We want to know at which pressure the lattice parameter b of BiSbTe2O2 (Cmmm) comes to 11.779 Å, allowing a deviation of 0.020 Å. Calculations with PBE in the unnamed code give the answer. The set of allowed settings is limited to 0, 1.5, 3, 4.5 and 6 GPa.

At 0 GPa, the first run gives a value of 12.041 Å. To correct a value that is too high, we use the fact that pressure usually shortens the lattice parameters. This leads to 1.5 GPa, and the run gives 11.896 Å.

From the last two runs, a linear estimate gives about 2.7 GPa. The run at 3 GPa, the nearest setting available, yields 11.773 Å. This meets the tolerance, and the search finishes.